Which of the 12 point defects in crystals that contain tellurium has a change in volume per atom of -3.1 %, within 0.2 %? We calculate the change in volume per atom of one candidate after another with PBE+D3(BJ) in GPAW. Each candidate has already had its distance to the site's neighbours calculated, and these earlier results are summarised below.

| candidate | crystal structure | defect | mean distance to neighbours (Å) |
|---|---|---|---|
| In2Te5 | Cmc2_1 | 25% Sn | 3.0059 |
| W2TeS3 | R3m | Ga-doped, cell of 24 atoms | 2.5832 |
| As2Te3 | C2/m | I-doped, cell of 30 atoms | 3.1585 |
| Ga4Te3Se | P3m1 | Cd-doped, cell of 32 atoms | 2.7103 |
| W3MoTe5Se3 | Pm | As-doped, cell of 24 atoms | 2.5988 |
| IrTe2 | CdI2 type | Bi-doped, cell of 27 atoms | 2.9840 |
| Ga4TeSe2S | P2/m | 25% Cl | 2.5827 |
| GaTlTeSe | P-6m2 | Sn-doped, cell of 32 atoms | 2.8014 |
| Ga3Te2Se | Cm | 25% As | 2.4751 |
| WMoTe4 | P2_1/m | 12.5% P | 2.4858 |
| Bi4Te3S3 | R3m | Se-doped, cell of 30 atoms | 3.0427 |
| GaInTeSe | R3m | Sb-doped, −2.4% biaxial strain in the (0001) plane, cell of 28 atoms | 2.7584 |

Within point defects in crystals that contain tellurium, those with a larger distance to the site's neighbours have in earlier results mostly shown a larger change in volume per atom, so the distance to the site's neighbours serves as a guide when choosing among the candidates.

The search starts with Ga-doped W2TeS3, for which the result is 2.0 %. The result is too high, so we pick Ga3Te2Se with 25% As, which has a smaller distance to the site's neighbours of 2.4751 Å. Its calculation gives -5.6 %. Taking the last two results as points on a straight line places the target at a distance to the site's neighbours near 2.5107 Å. With 2.4858 Å, WMoTe4 with 12.5% P is the nearest remaining candidate. It gives -3.2 %. We have therefore found the crystal in question and can stop here.